Using VASP with r2SCAN, we search for the biaxial strain in the (001) plane at which the in-plane stress of PbZrO3 (Amm2) equals 4.425 GPa to within 0.400 GPa. The settings open to us are limited to -1.6, -0.8, +0.8 and +1.6 %, so only these can be considered.

The first run, at -0.8 %, gives -2.208 GPa. We know that more stretching needs more tensile stress. With the current value too low, this points to +0.8 % as the next setting, and the run there gives 2.149 GPa.

By a linear estimate through the last two runs, the target lies near +1.64 %. The run at +1.6 %, the nearest available setting, gives 4.204 GPa. The result is within the tolerance of the target value, so no further runs are needed. In total the search took three runs.

For reference, here are all of these runs again, in the order in which they were made.

```
strain (%)  in-plane stress (GPa)
-0.8                       -2.208
0.8                         2.149
1.6                         4.204
```